### Choosing the biaxial strain in the (0001) plane that gives ZnS (wurtzite) a wanted in-plane stress

This search concerns ZnS (wurtzite) and its in-plane stress. The target is 2.987 GPa, with a tolerance of 0.300 GPa. The setting to vary is the biaxial strain in the (0001) plane, and the runs use PET-MAD-S 1.6 in UPET. The available settings are limited to -2, -1, +1 and +2 %.

We begin with a run at +1 %. This gives 1.469 GPa. At this point the value is too low. The relevant fact is that more stretching needs more tensile stress. This points to +2 % as the next setting. The run gives 2.864 GPa. This is within the tolerance of the target. The search stops here.